The search covers 13 crystals of space group P-3m1. The goal is a density of 6.69 g/cm³, within 0.30 g/cm³. One by one, candidates get an r2SCAN calculation in the unnamed plane-wave code. For each candidate, the table shows its known mean atomic mass.

```
candidate   mean atomic mass (u)
Zr2HfO6                    50.77
Ti2VC3                     30.45
Ti3Mo3P4C2                 48.28
TiNb2C3                    44.95
Cs3Bi2Br9                 109.70
ScInW2O8                   54.62
TiSiO4                     23.32
Al3Ni2Rh                   50.21
Mg3ZrSn2O9                 36.37
Hf2CN                      95.75
WMo3N4                     65.96
MgNb2Pb3O9                 65.05
NiSn2                      98.70
```

For crystals of space group P-3m1, earlier results point one way. When the mean atomic mass is higher, the density is mostly higher too. That helps decide which candidate to try. The first candidate is TiSiO4. Its density comes out at 1.93 g/cm³. That falls short. Next is WMo3N4, whose mean atomic mass is higher at 65.96 u. The calculation yields 10.92 g/cm³. A linear estimate points to a mean atomic mass near 45.90 u. The nearest remaining candidate is TiNb2C3, with 44.95 u. Its result is 6.85 g/cm³. This crystal is the one that was sought, and the search stops.